### The lattice parameter a of ZrTaN2 (P-6m2) as a function of share of Zr replaced by Hf

This exercise finds the share of Zr replaced by Hf giving ZrTaN2 (P-6m2) a lattice parameter a of 3.0394 Å, within 0.0007 Å. All runs are PET-OMAD-S calculations in UPET. The choice of settings is limited to 0, 33.3, 66.7 and 100 %.

A first run at 33.3 % returns 3.0345 Å.

This is too low, and one run does not show which way to go. A second run at 0 % gives 3.0391 Å.

This falls within the tolerance. The search is complete after two runs.